The search looks for the biaxial strain in the (0001) plane that brings the density of CaGe2 (P6_3mc) to 4.39 g/cm³ within 0.01 g/cm³, using PBEsol calculations in GPAW. The available settings are 0, +1, +2 and +3 %. Runs at other settings are not possible.

The first run, at 0 %, gives 4.44 g/cm³.

So far the value is too high. Given that stretching a crystal usually lowers its density, +1 % is run next and produces 4.38 g/cm³. This meets the target 4.39 g/cm³ within the tolerance. The search ends here, after two runs.